Calculations with r2SCAN, carried out in GPAW 26.7.0, were used to determine the biaxial strain in the (001) plane at which the density of K2Se (antifluorite) equals 2.247 g/cm³ within 0.007 g/cm³. Calculations are available only at the following settings: 0, +1.2, +2.4 and +3.6 %.

A first calculation at +1.2 % gives 2.293 g/cm³. As stretching a crystal usually lowers its density, and the value obtained so far was too high, the search continued with +2.4 %. The result was 2.260 g/cm³. The last step moved in the right direction but not far enough. The next run, at +3.6 %, gives 2.226 g/cm³. For this entry no available setting is accepted. The target, 2.247 g/cm³, falls between the results at +2.4 % and +3.6 %, two neighbouring settings, and neither is within the tolerance. The closest value, 2.260 g/cm³, comes from +2.4 %. On a straight line between the two results the target corresponds to about +2.9 %.